## Tuning the band gap of GaS (P6_3/mmc) through the number of layers

The aim here is to find the number of layers at which GaS (P6_3/mmc) has a band gap of 2.5 eV, to within 0.1 eV, using PBE+D3(BJ) in GPAW 26.7.0. Runs are only possible at the following settings: 1, 2, 3 and 4 layers.

A first calculation at 3 layers yields 1.9 eV. The result lies below the target. To learn which way to go, we add a run at 1 layer, which gives 2.5 eV. This meets the tolerance, and the search ends here, having taken two runs in total.